This search looks among 11 crystals of space group P31m for one with a Debye temperature of 224 K, within 30 K. Candidates are calculated one by one with PBEsol in the unnamed code.

All candidates have a known mean atomic mass. The table gives these values.

```
candidate      mean atomic mass (u)
Al6AsN5                        25.6
AlIn5N6                        57.1
Si2SnC                         46.7
Mg2Zn3CdO6                     37.8
Ga6PN5                         43.3
Ga6AsN5                        46.9
Cd6Te3SeS2                    100.0
B6SbP5                         28.5
In5BN6                         55.7
B6AsN5                         17.5
Sc3Al3In5BN12                  40.4
```

For crystals of space group P31m, earlier results link the mean atomic mass and the Debye temperature. A higher mean atomic mass mostly means a lower Debye temperature. The choice of candidates follows this rule.

B6AsN5 is the first candidate. It gives 1410 K. The result is above the target. The next choice is Cd6Te3SeS2, with a higher mean atomic mass of 100.0 u. It gives 172 K. Too low. A crystal with a lower mean atomic mass is next. AlIn5N6 has 57.1 u and gives 421 K. The search ends without a match. From the results so far and the search rule, the wanted crystal should have a mean atomic mass between 57.1 u and 100.0 u. No untried candidate lies in that range. The closest result was that of Cd6Te3SeS2, at 172 K.